Target: a mean nearest-neighbour distance of 2.4774 Å ± 0.0040 Å for CdS (zinc blende). Setting varied: pressure. Method: Stillinger-Weber in LAMMPS. Runs are available only at 0, 2, 4 and 6 GPa.

The first run, at 0 GPa, gives 2.5266 Å.

The result so far is too high. Since pressure usually brings the atoms closer together, the next run uses 4 GPa, which gives 2.4764 Å.

The value falls inside the tolerance, and the search ends here.